## Finding the thickness of a film with (11-20) faces that sets the ionisation energy of Be3CdSeS3 (R3m)

For Be3CdSeS3 (R3m), the thickness of a film with (11-20) faces is changed until the ionisation energy is 6.5 eV, within 0.1 eV. All runs are done with PBEsol in the unnamed plane-wave code. Only the values 3.6, 5.4, 7.2 and 9 Å can be sampled in the calculations.

The starting point is 5.4 Å. It gives 5.9 eV. The result is below the target. A single run cannot show the direction, so the next run is at 3.6 Å. It gives 6.5 eV. This value is close enough to the target. The search is complete after two runs.